## Finding the biaxial strain in the (001) plane that gives Ge3SnSe4 (C2/m) the desired volume per atom

This section follows a search for the biaxial strain in the (001) plane that brings the volume per atom of Ge3SnSe4 (C2/m) to 24.206 Å³, with a tolerance of 0.030 Å³, based on PET-OMat-S runs in UPET. Runs are available at -1, -0.5, 0, +0.5 and +1 % and at no other settings, which means the setting in question can only be one of these.

The search begins at +0.5 %, where the result is 24.275 Å³. It is known that stretching a crystal usually gives it more volume. With the current value too high, this pointed the search toward -0.5 %, and the run there gave 23.938 Å³. The runs at -0.5 % and +0.5 % fall on either side of the target, and a run at 0 %, between them, gives 24.111 Å³. No available setting met the tolerance. The target 24.206 Å³ lies between the results for 0 % and +0.5 %, which are neighbours among the settings, but neither came close enough. The nearer of the two is +0.5 %, at 24.275 Å³, and a straight line between the two results reaches the target at about +0.29 %.